Which of 12 crystals that contain cadmium has a Debye temperature of 155.6 K, within 5.0 K? We calculate the Debye temperature for one candidate at a time, with PBEsol in VASP 6.6.1. Earlier calculations give the volume per atom of each candidate:

| candidate | structure | volume per atom (Å³) |
|---|---|---|
| CdCuAgSiS4 | I-4 | 20.0 |
| Cd2SeS | P3m1 | 26.5 |
| Cd4TeSeS2 | I-42m | 27.8 |
| BaCd2As2 | P-3m1 | 26.9 |
| CdPt3 | Cu3Au type | 15.8 |
| HgCdSe2 | P6_3mc | 28.7 |
| MgCdS2 | P3m1 | 23.7 |
| Mg2ZnCdO4 | P-4m2 | 12.8 |
| CdPtPb | half-Heusler | 23.0 |
| MgZnCd2Te4 | Cm | 32.4 |
| ZnCdSe2 | P3m1 | 25.2 |
| ZnCdSe2 | Cm | 25.2 |

In earlier results for crystals that contain cadmium, the Debye temperature mostly falls as the volume per atom rises, so a larger volume per atom points to a lower Debye temperature. This guides our choice.

First comes CdPt3: 249.0 K. The result is above the target, so we move to a larger volume per atom. The crystal CdPtPb, at 23.0 Å³, gives 156.9 K. That is close enough to the target of 155.6 K, so this crystal is the answer.